### A search among crystals that contain vanadium for a chosen formation energy

Calculations in UPET with PET-OMat-S give the formation energy of one candidate at a time. The search covers 12 crystals that contain vanadium. The target is -0.422 eV/atom, within 0.020 eV/atom. Below is the mean nearest-neighbour distance of each candidate, taken from earlier calculations.

```
candidate	structure	mean nearest-neighbour distance (Å)
VMoN2	P312	2.11
Zr3VC4	Pm-3m	2.30
V2Zn5Al	C222	2.70
VNi3Si8	Cmmm	2.36
VPbSe3	P6_3/mmc	2.69
Ti2V2PdSi3	Pm	2.47
V3Si	P6_3/mmc	2.59
V2S5	Cmmm	2.27
VCrP8	C2	2.23
TaNbVN3	P3	2.04
ZrTiV2Si4	Pmm2	2.54
Li2ScVRh4	R-3m	2.54
```

We can use a trend here. Earlier results for crystals that contain vanadium show that the formation energy is mostly higher where the mean nearest-neighbour distance is larger. This points to the next candidate. For Zr3VC4, the first candidate, the calculation gives -0.674 eV/atom. That is too low. So a crystal with a larger mean nearest-neighbour distance comes next: Ti2V2PdSi3, whose mean nearest-neighbour distance is 2.47 Å. It gives -0.471 eV/atom. The value is below the target. Next is ZrTiV2Si4, with a larger mean nearest-neighbour distance of 2.54 Å. It gives -0.418 eV/atom. The result matches -0.422 eV/atom within the tolerance. The search among the crystals stops here.